# Adjusting biaxial strain in the (001) plane to reach a target volume per atom in Si3Ge (P-4m2)

For Si3Ge (P-4m2), the question is which biaxial strain in the (001) plane gives a volume per atom of 20.4 Å³, with a tolerance of 0.1 Å³. The runs use PBEsol in GPAW. Calculations are available only at -4.5, -3, -1.5 and 0 %.

The first run, at 0 %, gives 20.8 Å³.

The value found up to this point is too high. Stretching a crystal usually gives it more volume, so the search moves to -1.5 %, where the result is 20.4 Å³. Since the value is now within the tolerance, no further runs are needed. The search took two runs in all.